### Finding the biaxial strain in the (0001) plane at which SrHgO2 (R-3m) reaches a target in-plane stress

We want the biaxial strain in the (0001) plane at which SrHgO2 (R-3m) has an in-plane stress of -0.64 GPa. A tolerance of 0.10 GPa is allowed. The runs use PBEsol in Quantum ESPRESSO 7.5. Runs are possible only at -1.5, -0.75, +0.75 and +1.5 %.

The first run is at +1.5 %. It gives 1.23 GPa. The value so far is too high. Since more stretching needs more tensile stress, the next setting is +0.75 %. It gives 0.63 GPa. The linear estimate from the last two runs is about -0.84 %. We take -0.75 %, the closest available setting. The result is -0.65 GPa. The result lies within the tolerance, so the search is over.